The aim is to find the biaxial strain in the (100) plane at which the mean nearest-neighbour distance of ZnAg2SnS4 (I-42m) reaches 2.402 Å, within 0.001 Å. This is determined by calculations with PET-OMAD-S in UPET 0.3.1. The admissible settings for a run are limited to 0, +0.8, +1.6 and +2.4 %.

A first calculation at 0 % gives a value of 2.392 Å. At this stage the result was too low. It is known that stretching a crystal usually moves its atoms apart. Accordingly, the search moved to +0.8 %, where the calculated value was 2.395 Å. The straight line through the two most recent points crosses the target at about +2.67 %. A run at +2.4 %, the nearest available setting, gives 2.402 Å. This satisfies the tolerance. In total the search comprised three runs.